Crystals of three elements: selection by electronic permittivity

Candidates are drawn from 9 crystals of three elements, and for each in turn the electronic permittivity is calculated with PBE in Quantum ESPRESSO. The aim is a value of 2.127, within 0.200.

Earlier calculations give the band gap of every candidate, as set out in the following table.

```
candidate     structure  band gap (eV)
MgZnS2            P-4m2           2.56
LaLuO3             P3m1           4.22
K2CO3          P6_3/mmc           3.31
YAuO2          P6_3/mmc           2.76
Sr2H3I            P-3m1           2.10
Rb2HfF6           P-3m1           7.06
GaHF2            P4/mmm           1.16
HfPtSn     half-Heusler           0.89
PbIBr            P4/nmm           1.51
```

Earlier results for crystals of three elements show that those with a larger band gap mostly have a lower electronic permittivity. This guides the choice of candidate.

LaLuO3 is taken first. Its electronic permittivity is 4.528. The result exceeds the target. The next candidate is therefore Rb2HfF6, whose band gap is larger at 7.06 eV, and it yields 2.100. As the value meets the target of 2.127 within the tolerance, the search ends with this crystal.